The density of AlIn3O6 (R3) should come to 6.551 g/cm³, within 0.006 g/cm³. I searched for the strain along [0001] under uniaxial stress that does this, using PBE in GPAW. We can only run it at -2.4, -1.6, -0.8 and 0 %.

First I tried 0 %. The result was 6.509 g/cm³.

The value is too low. From physics, stretching a crystal usually lowers its density. So the next run uses -0.8 %. The result is 6.538 g/cm³.

The step helped but fell short. So I went further, to -2.4 %. That gave 6.596 g/cm³.

-2.4 % and -0.8 % give results on either side of the target. So I went to -1.6 % in between, which gave 6.567 g/cm³.

No setting hits the target. -1.6 % and -0.8 % sit next to each other, and 6.551 g/cm³ falls between their results. Neither is close enough. The best is -0.8 % at 6.538 g/cm³. Linear interpolation puts the target at about -1.16 %.

The table below lists every run in order.

| strain (%) | density (g/cm³) |
|---|---|
| 0 | 6.509 |
| -0.8 | 6.538 |
| -2.4 | 6.596 |
| -1.6 | 6.567 |